Search for the pressure that brings the band gap of NaBr (rock salt) to 5.565 eV, within 0.010 eV. The values are calculated with HSE06 in Quantum ESPRESSO. The crystal structures were relaxed beforehand with a different method, PBEsol. Runs can be made only at 0, 0.5, 1, 1.5 and 2 GPa. Settings in between cannot be run.

The first run is at 0 GPa. It gives 5.301 eV. The first run used a setting at one end of the range. Its result was too low. Only settings on one side remain. The next run uses 1 GPa and gives 5.441 eV.

A straight line through the last two runs reaches the target at about 1.89 GPa. The nearest available setting is 2 GPa. It gives 5.567 eV. The result is close enough to the target 5.565 eV. No further run is needed.